# Finding the biaxial strain in the (010) plane at which Ti3N2O3 (Cm) reaches a target in-plane stress

For Ti3N2O3 (Cm), the question was which biaxial strain in the (010) plane would bring the in-plane stress to 1.476 GPa, within 0.300 GPa. Runs with r2SCAN in VASP 6.6.1 were made to settle it. Runs could be carried out only at -1, -0.5, +0.5 and +1 %, so the search was restricted to these settings.

The first run, at -1 %, gave -3.280 GPa. Given a value that was too low, and given that more stretching needs more tensile stress, the search moved to +0.5 %. The calculation returned 1.564 GPa. This was within the tolerance of the target, and the search ended after two runs.